## A screen of crystals that contain chlorine by band gap

Using rev-vdW-DF2 in Quantum ESPRESSO 7.5, we calculate the band gap of 14 crystals that contain chlorine one by one until one reaches 5.4 eV, within 0.2 eV. Previous calculations provide the formation energy of each candidate. They are listed in the table below.

| candidate | structure | formation energy (eV/atom) |
|---|---|---|
| InAuAsCl | P3m1 | -0.17 |
| BeCl2 | fluorite | -0.55 |
| In2BrCl | Amm2 | -0.92 |
| LaTeCl | P6_3mc | -1.96 |
| GaCCl | P-3m1 | -0.18 |
| Ta4WN4Cl4 | P3m1 | -0.55 |
| MgCl2 | CdI2 type | -2.08 |
| AuCl3 | P2_1/c | -0.40 |
| Ta4MoN4Cl4 | P3m1 | -0.62 |
| LiCl | rock salt | -2.01 |
| LiCl | CsCl type | -1.72 |
| SnPbCl4 | C2/m | -1.21 |
| BaSnCl4 | R-3m | -1.96 |
| AuBNCl | P3m1 | 0.64 |

For crystals that contain chlorine, previous results suggest a simple guide: where the formation energy is higher, the band gap is mostly smaller. The candidates are picked with this in mind. The first candidate is GaCCl, with a band gap of 0.0 eV. The value is too low. A lower formation energy should help, so MgCl2 (-2.08 eV/atom) is next. Its result is 5.4 eV. This is close enough to 5.4 eV, so this crystal is the answer to the search.